Finding the pressure that gives TaNbW2 (F-43m) the wanted minimum optical phonon frequency

Using PBE in CP2K, I search for the pressure at which the minimum optical phonon frequency of TaNbW2 (F-43m) equals 165.63 cm⁻¹, within 0.70 cm⁻¹. The settings at which I am able to carry out runs are 0, 3, 6 and 12 GPa.

My first run is at 3 GPa. The result is 162.47 cm⁻¹. This falls short of the target. To learn which way the value moves, I need a second run, and at 12 GPa I get 172.66 cm⁻¹. If I draw a straight line through the last two results, it meets the target near 5.8 GPa. I run the closest available setting, 6 GPa, and obtain 165.98 cm⁻¹. This result lies within the tolerance of the target value, so no further run is needed.